**Search for a target band gap among crystals of space group P4_2/mnm**

The target was a band gap of 7.50 eV, within 0.20 eV, and the candidates were 9 crystals of space group P4_2/mnm. I calculated them one at a time with HSE06@PBE in GPAW 26.7.0. The crystal structures had been relaxed with PBEsol before these calculations. Each candidate's mean atomic mass was known in advance and is given here.

| candidate | mean atomic mass (u) |
|---|---|
| Be3B2O6 | 13 |
| ZrO2 | 41 |
| HfO2 | 70 |
| ZnO | 41 |
| Li2PtF6 | 36 |
| ZnSe | 72 |
| SiO2 | 20 |
| ZnSb2O6 | 45 |
| ZnS | 49 |

For crystals of space group P4_2/mnm, a higher mean atomic mass had mostly gone with a smaller band gap in earlier results. I chose candidates with that in mind. The search began with HfO2, for which I got 5.84 eV. Since the value was too low, I went for ZnS, with a lower mean atomic mass of 49 u. It came out at 3.52 eV. The step to ZnS led away from the target, against expectation, so the mean atomic mass did not tell the whole story. The search continued. Since the value was too low, I went for SiO2, with a lower mean atomic mass of 20 u. It came out at 7.51 eV. The result was within the tolerance, so the search among the crystals ended here after three runs.